Crystals of space group P3m1: search for a given band gap

Goal: find among 12 crystals of space group P3m1 a crystal whose band gap is 2.408 eV, within 0.080 eV. Each candidate was calculated separately with HSE03 in VASP 6.6.1. We did not relax the structures again. They had been relaxed earlier with PBEsol.

For each candidate, the mean atomic mass was known beforehand:

```json
[
  {"candidate": "Ca2Zn2SeS3", "mean atomic mass (u)": 48.26},
  {"candidate": "GaIn5As5P", "mean atomic mass (u)": 87.45},
  {"candidate": "TiSiC2", "mean atomic mass (u)": 24.99},
  {"candidate": "Zn2Be2SeS3", "mean atomic mass (u)": 40.49},
  {"candidate": "Zn4Se3S", "mean atomic mass (u)": 66.31},
  {"candidate": "YAl2GaN4", "mean atomic mass (u)": 33.58},
  {"candidate": "CsRb3CuIrC4", "mean atomic mass (u)": 69.31},
  {"candidate": "ZnPbSeS", "mean atomic mass (u)": 95.90},
  {"candidate": "AlIn2P3", "mean atomic mass (u)": 58.26},
  {"candidate": "AlGaInP3", "mean atomic mass (u)": 50.74},
  {"candidate": "Al2InSb2As", "mean atomic mass (u)": 81.20},
  {"candidate": "ZnCd2Se3", "mean atomic mass (u)": 87.85}
]
```

Among crystals of space group P3m1, a higher mean atomic mass had mostly gone with a smaller band gap in earlier results, and we chose candidates accordingly.

A first calculation for YAl2GaN4 gave 2.821 eV.

Since the result was too high, we chose Ca2Zn2SeS3, with a higher mean atomic mass (48.26 u). Its result was 2.356 eV.

So this was the crystal in question, found after two runs.